At which pressure does the lattice parameter a of LuY2ClO4 (P4/mmm) reach 3.77 Å, within 0.01 Å? This was determined by PBE calculations in VASP. Only the following settings can be computed: 0, 3, 6 and 9 GPa.

At 0 GPa, the initial calculation yields 3.87 Å. The result up to this point is too high. Given that pressure usually shortens the lattice parameters, the setting 3 GPa is taken next, and it gives 3.83 Å. Continuing beyond the last setting to 9 GPa gives 3.77 Å, as the previous step had not gone far enough. The tolerance is satisfied with this run, which concludes the search after three runs.